Target for this series: a lattice parameter a of 7.1708 Å for Lu2TlAg (Heusler), within 0.0080 Å, by adjusting the pressure. Calculations are done with optB88-vdW in VASP 6.6.1. It should be recorded that runs were possible at 0, 1.5, 3, 4.5 and 6 GPa and at no other settings.

At 0 GPa, the result was 7.2629 Å.

Given that pressure usually shortens the lattice parameters, a value that is too high indicates on which side the next setting should lie. Accordingly, 1.5 GPa was chosen and gave 7.2148 Å.

According to a linear estimate based on the last two runs, the target lies at about 2.9 GPa. The nearest possible setting is 3 GPa, and it gave 7.1717 Å.

The result agrees with the target of 7.1708 Å within the tolerance, so no further runs are needed. The search took three runs.